**Finding the biaxial strain in the (110) plane that gives ZnCu (CsCl type) a wanted Fermi velocity**

At which biaxial strain in the (110) plane does the Fermi velocity of ZnCu (CsCl type) reach 13.620 ×10⁵ m/s, within 0.020 ×10⁵ m/s? We answer this with r2SCAN calculations in VASP. Keep in mind that runs can be done at -3.6, -2.4, -1.2 and 0 % and nowhere in between.

We start at -1.2 % and get 13.499 ×10⁵ m/s.

The value is too low. With only one run we cannot yet tell which direction raises it, so a second run follows at 0 %: 13.451 ×10⁵ m/s.

A linear estimate from the last two runs points to about -4.2 %, so we run at -3.6 %, the closest setting, and get 13.752 ×10⁵ m/s.

From the last two runs, a linear estimate puts the target at about -2.0 %. At -2.4 %, the nearest available setting, the result is 13.621 ×10⁵ m/s.

That is close enough to the target of 13.620 ×10⁵ m/s, and we are done after four runs.